Target: a minimum direct gap of 3.107 eV, within 0.200 eV. Candidates: 16 crystals of three elements. Each is calculated in turn with PBE0@PBE in GPAW. The geometries come from a prior relaxation with PBE. The mean atomic mass is available for all candidates. The table shows it.

```
candidate  structure  mean atomic mass (u)
ZrHfSe4        P-4m2                  97.6
Al3GaO6          R-3                  24.7
Ge4Se5S3          C2                  65.1
Cd3Te2Se      P6_3mc                 111.9
Si3CO8          Fmm2                  18.7
K3BrCl2        P-3m1                  44.7
LiInSe2       Pna2_1                  69.9
Al3PN2        Cmc2_1                  23.3
Al2GaP3        I-4m2                  36.1
SiGe3O8         Cmmm                  31.2
Ag2PbO2         C2/c                  91.0
SrZrO3        I4/mcm                  45.4
AlGa4As5         I-4                  68.0
SiCO4             Cc                  17.3
YNbO4           C2/c                  41.0
MgZn5O6         P3m1                  37.3
```

The choice of candidates relies on earlier results for crystals of three elements. There, the minimum direct gap mostly falls as the mean atomic mass rises. Those with a higher mean atomic mass mostly have a smaller minimum direct gap.

Run 1: Al3GaO6. Result: 7.136 eV. The last result is too high. A crystal with a higher mean atomic mass is next. This is LiInSe2, with a mean atomic mass of 69.9 u. It gives 3.118 eV. The tolerance is met. This crystal is the result of the search.